Matching a required gap between filled and empty levels across tellurium-doped crystals that contain oxygen

We sought to identify which of 9 tellurium-doped crystals that contain oxygen has a gap between filled and empty levels of 2.445 eV, to within 0.080 eV, by calculating the gap between filled and empty levels of one candidate at a time with HSE06 in the unnamed code.

Prior calculations have established the distance to the site's neighbours of all the candidates, and we summarise them as follows.

| candidate | crystal structure | defect | mean distance to neighbours (Å) |
|---|---|---|---|
| Cd5S4O | I-4m2 | Te-doped, cell of 30 atoms | 2.76 |
| PbTiO3 | P4mm | Te-doped, cell of 40 atoms | 2.06 |
| SiO2 | I-42d | Te-doped, cell of 24 atoms | 1.95 |
| ZnO | wurtzite | Te-doped, cell of 36 atoms | 2.32 |
| Bi2SeO2 | I4/mmm | Te-doped, cell of 25 atoms | 3.58 |
| GeO2 | Pbcn | Te-doped, cell of 24 atoms | 2.10 |
| SnO2 | Pa-3 | Te-doped, cell of 24 atoms | 2.16 |
| WO3 | P6/mmm | Te-doped, cell of 24 atoms | 1.90 |
| MgO2 | Pa-3 | Te-doped, cell of 48 atoms | 2.40 |

For tellurium-doped crystals that contain oxygen, previous calculations indicate that those with a larger distance to the site's neighbours mostly have a smaller gap between filled and empty levels, and the next candidate was chosen on this basis. For the first candidate, Te-doped MgO2, the calculation gave 1.456 eV. Since the value was too low, Te-doped PbTiO3 was calculated next, its distance to the site's neighbours of 2.06 Å being smaller. The result was 3.251 eV. A linear estimate based on the two latest results puts the target near a distance to the site's neighbours of 2.21 Å. The nearest remaining candidate is Te-doped SnO2, with 2.16 Å, which yielded 2.485 eV. This crystal thus satisfies the target of 2.445 eV and concludes the search.